The exercise asked at which biaxial strain in the (11-20) plane the maximum zone-centre phonon frequency without LO shift of MgO (wurtzite) reached 513.8 cm⁻¹, within 0.6 cm⁻¹. Calculations with PBEsol in VASP 6.6.1 were used to answer it. Runs could be carried out only at 0, +1, +2 and +3 %, so the search was restricted to these settings.

Starting at +1 %, we found 521.3 cm⁻¹. As the first value was too high and its trend unknown, a second run was made at 0 %, which gave 526.1 cm⁻¹. From the last two runs, a linear estimate put the target at about +2.6 %. The nearest setting we could use was +3 %. It gave 514.0 cm⁻¹. The result was close enough to 513.8 cm⁻¹, within the tolerance, and the search stopped here.